Tuning the lattice parameter c of Sr4CdHgGe2 (R-3m) by pressure

My aim in this section is to find the pressure at which Sr4CdHgGe2 (R-3m) attains a lattice parameter c of 26.61 Å, to within 0.04 Å. The calculations were done with PBEsol, using CP2K. Calculations are available only at the following settings: 0, 1, 2 and 4 GPa.

I started the search at 0 GPa, where the value comes out as 27.07 Å.

It is known that pressure usually shortens the lattice parameters. With the current value too high, this points me towards 1 GPa, where the result is 26.83 Å.

On a linear estimate from the last two runs, the target lies at about 1.9 GPa. The next run was therefore at 2 GPa, which is as close as the settings allow, and it gives 26.60 Å.

That is close enough to 26.61 Å, and the search is complete.